### Search over pressure for a target lattice parameter a of KAsO3 (Fd-3m)

We search for the pressure that brings the lattice parameter a of KAsO3 (Fd-3m) to 9.9860 Å ± 0.0200 Å, using PBE in Quantum ESPRESSO 7.5. The accessible settings are limited to 0, 4, 8, 12 and 16 GPa.

The first run, at 0 GPa, gives 10.0813 Å. The search moves to 8 GPa, because the value is too high and pressure usually shortens the lattice parameters. The result there is 9.8851 Å. A straight line through the last two runs reaches the target at about 3.9 GPa. The nearest available setting is 4 GPa, which gives 9.9774 Å. With the result this close to 9.9860 Å, within the tolerance, no further runs are needed. The search took three runs.